Finding the biaxial strain in the (100) plane at which ScAlGa2O6 (Cm) reaches a given density

The question is at which biaxial strain in the (100) plane the density of ScAlGa2O6 (Cm) reaches 4.772 g/cm³, within 0.008 g/cm³. I answered it with PBE calculations in VASP 6.6.1. Settings other than -1.5, -0.75, 0, +0.75 and +1.5 % cannot be run.

At +0.75 %, the first run gives 4.698 g/cm³. The value so far is too low. Since stretching a crystal usually lowers its density, the next run was 0 %, which gave 4.740 g/cm³. The last two runs give a linear estimate of about -0.57 %. The next run is at -0.75 %, the nearest setting, and gives 4.777 g/cm³. That is within the tolerance of the target, so the search ends here.